This search concerns YB2 (P6/mmm): which share of Y replaced by Mg brings its mean nearest-neighbour distance to 2.06 Å, within 0.01 Å? Each run is a calculation with PET-OMAD-S in UPET 0.3.1. Calculations are possible at 0, 33.3, 66.7 and 100 % and at no other settings.

Starting at 100 %, the result is 2.01 Å. The first value, obtained at the extreme setting, falls short of the target. Only one side is left open, and the next run, with 33.3 %, gives 2.09 Å. Drawing a straight line through the last two results places the target at about 58 %. The run is made at 66.7 %, the nearest setting, and gives 2.06 Å. This agrees with the target of 2.06 Å within the tolerance. The search stops.